## Search over biaxial strain in the (110) plane for a target density of YSc2InN4 (I-4m2)

Which biaxial strain in the (110) plane gives YSc2InN4 (I-4m2) a density of 5.490 g/cm³, to within 0.010 g/cm³? This is determined by calculations with PET-OMat-S in UPET. The available settings are -1.2, 0, +1.2 and +2.4 %, and runs at any other setting are not possible.

Starting at 0 % gives 5.686 g/cm³.

The result so far is too high, and stretching a crystal usually lowers its density. This points to +2.4 %. Result: 5.489 g/cm³.

This matches the target within tolerance. Two runs in total.